**The shear strain between [001] and [110] required for a target band gap in Si3N4 (I-43d)**

The aim was to find the shear strain between [001] and [110] for which the band gap of Si3N4 (I-43d) equals 5.456 eV within 0.010 eV. All runs used HSE06@PBE in GPAW. Structural relaxation had been carried out beforehand using PBE. Calculations are available only at the following settings: 0, +1.12, +2.25 and +3.38 %.

We began at 0 %, which yields 5.495 eV.

A value above the target at the limiting setting restricted the search to the settings on the opposite side. Accordingly, +2.25 % was chosen for the second run, and it gave 5.365 eV.

The straight line through the last two points meets the target at roughly +0.7 %. We therefore ran +1.12 %, the nearest available setting, and obtained 5.450 eV.

The tolerance is thus satisfied, and the search terminates after three runs.